# Screening crystals that contain tungsten by formation energy

The goal here is to find, among 16 crystals that contain tungsten, a crystal with a formation energy of -0.37 eV/atom, within 0.07 eV/atom. Each candidate is calculated separately with PBE in Quantum ESPRESSO. The volume per atom of each candidate is known from earlier calculations and is listed below.

| candidate | structure | volume per atom (Å³) |
|---|---|---|
| Nb2IrWO8 | Cmm2 | 11.590 |
| ZrWN2 | Imm2 | 11.237 |
| VWGe4 | P4/mmm | 15.112 |
| W3SiGe5 | Fmm2 | 15.111 |
| VW4Si10 | I4/mmm | 13.495 |
| TiWN2 | R-3m | 9.894 |
| Nb2WMo | Cmm2 | 16.890 |
| WSiGe | I4mm | 14.554 |
| TaWMo | P3m1 | 16.579 |
| TaNbW2 | C2/m | 17.004 |
| W2MoSi6 | C222 | 13.594 |
| Li2CuWMoO8 | P1 | 11.194 |
| ZrMnOsW | I-4m2 | 15.658 |
| Rh6WMo | P-6m2 | 14.332 |
| Nb4WC5 | R-3m | 11.092 |
| W3Si5Ge | Cm | 13.938 |

The choice of candidate is guided by earlier results for crystals that contain tungsten, in which a larger volume per atom mostly came with a higher formation energy. For Rh6WMo, the first candidate, the calculated formation energy is -0.27 eV/atom. That is too high. Moving to a smaller volume per atom, we take W3Si5Ge, whose volume per atom is 13.938 Å³. Its result is -0.25 eV/atom. The result for W3Si5Ge went the wrong way, despite the rule of thumb. The volume per atom alone does not settle the question, so we keep searching. Since the result is above the target, we look for a smaller volume per atom. VW4Si10, at 13.495 Å³, gives -0.36 eV/atom. The search ends here, as this crystal matches what we were looking for.